The aim is to find the pressure at which the mean nearest-neighbour distance of Ca3NCl3 (Pm-3m) reaches 2.658 Å within 0.002 Å. Each run uses PBEsol in VASP 6.6.1. Only the settings 0, 0.5, 1 and 2 GPa are available for calculation.

A first calculation at 0 GPa gives 2.665 Å. The last result was too high. The relevant physical fact is that pressure usually brings the atoms closer together. Accordingly, 1 GPa was chosen next. This run gave 2.649 Å. Drawing a straight line through the last two runs gives about 0.44 GPa. At 0.5 GPa, the nearest available setting, the result is 2.657 Å. This result matches the target of 2.658 Å within the tolerance. The search ends here, after three runs.

The table below lists all runs described above in the order in which they were made.

```
pressure (GPa)  mean nearest-neighbour distance (Å)
0                                             2.665
1                                             2.649
0.5                                           2.657
```